### Ni2Pd2SiGe3 (Pm): choice of biaxial strain in the (001) plane for a target strain normal to the plane

The target is a strain normal to the plane of 1.934 % for Ni2Pd2SiGe3 (Pm), with a tolerance of 0.400 %. The setting varied is biaxial strain in the (001) plane. Each run is a PBEsol calculation in the unnamed plane-wave code. Only -3, -1.5, +1.5 and +3 % can be used as settings.

The first run, at −3 %, gives 3.851 %. The value so far is too high. It is known that a crystal that is stretched in a plane usually gets thinner across it. The next setting is therefore −1.5 %. It gives 1.813 %. This is within the tolerance of the target. The search ends.